Which of 10 crystals that contain phosphorus has an effective hole mass of 5.94 mₑ, within 0.06 mₑ? To find out, I calculated the effective hole mass with PBE in Quantum ESPRESSO 7.5 for one candidate after another. From earlier calculations I already have the band gap of every candidate. They are listed here:

| candidate | structure | band gap (eV) |
|---|---|---|
| Zr4Co4Sb3P | P-43m | 1.04 |
| Al2In4As5P | P1 | 0.33 |
| Al6InAs6P | Imm2 | 1.28 |
| LiPSe2 | Cc | 0.86 |
| AlIn5P6 | Pm | 0.74 |
| GaB3P4 | P-43m | 0.40 |
| Ba3GaPO7 | P6_3mc | 3.32 |
| Al2GaInP4 | P-4m2 | 1.60 |
| Ca3PI3 | Pm-3m | 1.34 |
| GaIn2P3 | C222_1 | 0.72 |

In my earlier results for crystals that contain phosphorus, those with a larger band gap mostly also have a larger effective hole mass. I used this to guide the choice, but only within crystals that contain phosphorus.

1. For the first candidate, Al2GaInP4, I obtained 0.26 mₑ.
2. The value lies below the target, so I went on to Ba3GaPO7, whose band gap is larger (3.32 eV). It gave 5.95 mₑ.

The value is close enough to 5.94 mₑ, so this crystal is the one I wanted, found after two runs.